Selecting from crystals that contain silicon by mean nearest-neighbour distance

We search 12 crystals that contain silicon for one with a mean nearest-neighbour distance of 2.328 Å (to within 0.030 Å), calculating candidates one by one with PET-OMat-S in UPET 0.3.1.

We list the known mean atomic mass for each candidate here.

| candidate | structure | mean atomic mass (u) |
|---|---|---|
| PdPtSiGe | Pm | 100.55 |
| Si3Ge2Sn3C4 | Cm | 52.81 |
| TaSi2BiO8 | I-4m2 | 47.84 |
| PtSi | Pnma | 111.58 |
| SiGeN2 | I-42d | 32.18 |
| HfCoIrSi2 | Cmme | 97.16 |
| WSiO4 | F-43m | 45.99 |
| Mo2SiGe3 | Amm2 | 72.98 |
| Ti2SiGe | P2/m | 49.11 |
| Si3Ge2C | P3m1 | 40.25 |
| La2Ni4SiGe3 | Amm2 | 75.86 |
| VNi2PtSi4 | Pm | 59.47 |

Among crystals that contain silicon, a higher mean atomic mass has mostly gone with a larger mean nearest-neighbour distance in earlier results. We use this to pick candidates.

1. We start with Mo2SiGe3, which gives 2.662 Å.
2. The result is above the target. Next is WSiO4, with a lower mean atomic mass of 45.99 u, giving 1.680 Å.
3. A linear estimate from the last two points suggests a mean atomic mass near 63.80 u. Of those left, VNi2PtSi4, at 59.47 u, comes closest and yields 2.331 Å.

This is the crystal we were after, which completes the search.